Which biaxial strain in the (0001) plane gives GaInSeS (P3m1) a volume per atom of 26.52 Å³, within 0.10 Å³? Runs with MACE-MPA-0+D3(BJ) in MACE settle the question. Calculations are available only at the following settings: -2.4, -1.2, 0, +1.2 and +2.4 %.

At +2.4 %, the first run yields 26.96 Å³.

The result is too high, and because stretching a crystal usually gives it more volume, the next setting is +1.2 %. It yields 26.50 Å³.

The target of 26.52 Å³ is thus met within the tolerance, and the search stops here.